Runs with LDA in CP2K determine at which pressure the minimum direct gap of InAlSb2 (P-4m2) comes to 1.08 eV, within 0.01 eV. The available settings are limited to 0, 2, 4 and 8 GPa.

The search starts at 0 GPa, with a result of 0.62 eV. Because the first run, at the end of the range, already came out too low, the search moves to the remaining side and continues with 2 GPa: 0.86 eV. A straight line through the last two runs reaches the target at about 3.8 GPa. The nearest available setting, 4 GPa, gives 1.08 eV. The target is met at 4 GPa with 1.08 eV, after three runs.